Which of these 11 gold-doped crystals reaches a substitution energy of 4.80 eV? A miss of up to 0.20 eV is allowed. We compute the substitution energy of one candidate after another, using PBEsol in VASP 6.6.1.

Each candidate's distance to the site's neighbours is already known from earlier work. Here they are.

| candidate | crystal structure | defect | mean distance to neighbours (Å) |
|---|---|---|---|
| ScAg | CsCl type | Au-doped, cell of 32 atoms | 2.902 |
| PtRhW6 | P4/mmm | Au-doped, cell of 32 atoms | 2.810 |
| ZrCuSi2 | P4/nmm | Au-doped, cell of 32 atoms | 2.570 |
| Cu | fcc | Au-doped, cell of 27 atoms | 2.585 |
| Al2CuIr | P6_3mc | Au-doped, cell of 32 atoms | 2.684 |
| CaMgNi4 | F-43m | Au-doped, cell of 24 atoms | 2.556 |
| PbCl2 | Pnma | Au-doped, cell of 24 atoms | 2.884 |
| ZnGa2O4 | spinel | Au-doped, cell of 28 atoms | 2.133 |
| TaCo2 | cubic Laves | Au-doped, cell of 24 atoms | 2.465 |
| CoNiSi4 | R-3m | Au-doped, cell of 24 atoms | 2.494 |
| Mg3ZnO4 | Cmmm | Au-doped, cell of 32 atoms | 2.277 |

Earlier results for gold-doped crystals show a pattern. Those with a larger distance to the site's neighbours mostly have a lower substitution energy. This guides our choice.

First up is Au-doped PbCl2, with a result of 3.56 eV. This is below the target. Next comes Au-doped Al2CuIr, whose distance to the site's neighbours is smaller: 2.684 Å. It gives 0.56 eV. So Au-doped Al2CuIr moved us away from the target. The rule of thumb fails here, and the distance to the site's neighbours is not the whole story. The search goes on. A smaller distance to the site's neighbours should bring the value up. So we try Au-doped Mg3ZnO4, at 2.277 Å. The result is 4.94 eV. The search ends here. This crystal is the one.